The task is to bring the mean nearest-neighbour distance of LiAlO2 (R-3m) to 1.954 Å, within 0.002 Å, by changing the biaxial strain in the (0001) plane. Each run is a rigid-ion Morse calculation in LAMMPS. We can only run the calculation at -1, 0, +1 and +2 %. No other settings are available.

Our first calculation is at 0 %. It yields 1.948 Å. From physics we know that stretching a crystal usually moves its atoms apart. The current value is too low, so we move to +1 %. The result is 1.958 Å. So none of the available settings works. The results for the neighbours 0 % and +1 % enclose 1.954 Å, yet both lie outside the tolerance. The nearer one is +1 %, with 1.958 Å. A straight line through both results reaches 1.954 Å near +0.6 %.